### Picking one of the crystals of three elements by its band gap

I searched 12 crystals of three elements for one with a band gap of 5.707 eV, allowing 0.200 eV either way. The band gap of each candidate came from a separate r2SCANh calculation in VASP. For the crystal structures, a relaxation with another method, PBE, was done first.

The table below gives the mean atomic mass of each candidate, which was known in advance.

| candidate | structure | mean atomic mass (u) |
|---|---|---|
| In4As3P | P-43m | 89 |
| W2MoSi6 | C222 | 70 |
| TiSiO4 | P6_3mc | 23 |
| NaNbO3 | R-3 | 33 |
| Na4Cl3F | Pm-3m | 27 |
| ScInN2 | R-3m | 47 |
| Sr4Bi2O | I4/mmm | 112 |
| Sc3BiO6 | R3 | 44 |
| ZnSnO3 | R32 | 46 |
| TaAsO5 | P4/nmm | 48 |
| HfSiO4 | P-42_1m | 45 |
| NaVO3 | C2/c | 24 |

For crystals of three elements, earlier results suggest a trend: the mean atomic mass and the band gap tend to move in opposite directions, so those with a higher mean atomic mass mostly have a smaller band gap. This guides which one to pick.

The search begins with TaAsO5. Its band gap is 4.786 eV.

Too low, so the next choice is a crystal whose mean atomic mass is lower. That is NaNbO3, at 33 u, and it comes out at 5.286 eV.

Since the value falls short, the next candidate is Na4Cl3F, whose mean atomic mass of 27 u is lower. The result is 6.603 eV.

So the search ends here with no hit. It is worth seeing how that conclusion is reached. The results and the guiding rule together say the wanted crystal should have a mean atomic mass between 27 u and 33 u, and when I checked the candidates we had not run yet, none of them fell between those values. The closest result was NaNbO3's, at 5.286 eV.